Among 13 crystals that contain selenium, a crystal with an effective hole mass of 0.38 mₑ, within 0.03 mₑ, is sought. The candidates are calculated individually with PBE in VASP. The minimum direct gap of each candidate is known from earlier calculations and is listed below.

```
candidate          minimum direct gap (eV)
MgZnSe2 (P6_3mc)                       1.6
Sr3Se2S (P-6m2)                        2.6
AlAgSe2 (I-42d)                        1.1
SrTiCu2Se4 (Ama2)                      1.0
Pb8Te3Se4S (P3m1)                      1.0
Pb3SeS2 (Imm2)                         0.5
Mg3B2Se6 (Pnnm)                        1.4
ZnBeCd2Se4 (Pm)                        0.9
Zn3TeSe2 (Imm2)                        0.9
NaLaTeSe (R3m)                         2.3
K3GaSe3 (P2_1/c)                       2.2
Zn4SeS3 (R3m)                          1.4
Zn2Cd2SeS3 (P3m1)                      1.1
```

For crystals that contain selenium, previous results indicate that the effective hole mass is mostly larger where the minimum direct gap is larger. The choice of candidates is guided accordingly. For the first candidate, NaLaTeSe, the effective hole mass comes out as 0.65 mₑ. The result is too high, so a crystal with a smaller minimum direct gap is taken next: K3GaSe3, with a minimum direct gap of 2.2 eV. It gives 2.00 mₑ. The value for K3GaSe3 runs counter to the rule of thumb, moving away from the target. Minimum direct gap is therefore not the sole guide, and further candidates are considered. Being too high, the last result points to a smaller minimum direct gap. Pb3SeS2, with 0.5 eV, is calculated next and gives 0.15 mₑ. The result is too low, so a crystal with a larger minimum direct gap is taken next: Zn3TeSe2, with a minimum direct gap of 0.9 eV. It gives 0.19 mₑ. Being too low, the last result points to a larger minimum direct gap. AlAgSe2, with 1.1 eV, is calculated next and gives 0.37 mₑ. With this result inside the tolerance, the crystal is identified and the search stops.